The aim is to find the biaxial strain in the (001) plane at which the density of GeO2 (rutile) reaches 5.85 g/cm³, within 0.01 g/cm³. Calculations with PET-OMat-S in UPET are used. Runs can be made at 0, +0.5, +1 and +1.5 % and at no other settings.

A first run at 0 % gives 5.93 g/cm³.

The result so far is too high. The search continues on the side indicated by the fact that stretching a crystal usually lowers its density, with +1 % giving 5.85 g/cm³. This is within tolerance of the target, 5.85 g/cm³, and the search ends after two runs.